To find which of 15 crystals of space group P6_3/mmc came to a Young's modulus of 316.05 GPa, within 20.00 GPa, candidates were calculated singly in MACE 0.3.16 with MACE-MPA-0. The volume per atom of each candidate, known from earlier calculations, was as follows.

| candidate | volume per atom (Å³) |
|---|---|
| GaRu3 | 14.099 |
| ThPt3 | 19.192 |
| NbMnC2 | 9.855 |
| Ru3Ge | 14.056 |
| MgAgBO3 | 10.913 |
| LiGaC | 12.883 |
| VMo3N4 | 9.704 |
| Zn4AlGaO7 | 11.406 |
| GdScIn | 26.457 |
| LiAuGe | 17.004 |
| Ti2RuC | 12.673 |
| CrB2 | 7.838 |
| GaRu2 | 14.089 |
| RbF | 27.864 |
| GaInS3 | 21.510 |

Among crystals of space group P6_3/mmc, a larger volume per atom had mostly gone with a lower Young's modulus in earlier results. The choice was guided by this.

1. For the first candidate, ThPt3, the result was 150.21 GPa.
2. The result was too low, so a crystal with a smaller volume per atom was taken next: Ti2RuC, whose volume per atom is 12.673 Å³. It gave 132.55 GPa.
3. For Ti2RuC, the result departed from the target in spite of its volume per atom, so the rule of thumb did not fully hold. A candidate with a smaller volume per atom was needed because the result was too low. CrB2, with 7.838 Å³, gave 527.94 GPa.
4. Taking a linear estimate through the two latest results, the target corresponded to a volume per atom of about 10.429 Å³. MgAgBO3 came nearest with 10.913 Å³ and gave 90.44 GPa.
5. A straight line through the last two results put the target at a volume per atom of about 9.327 Å³. Of the remaining candidates, VMo3N4 came nearest, at 9.704 Å³, and it gave 449.93 GPa.
6. A linear estimate from the last two results placed the target near a volume per atom of 10.154 Å³. The closest candidate left was NbMnC2, with 9.855 Å³, which gave 304.12 GPa.

This was the crystal sought, and the search ended after six runs.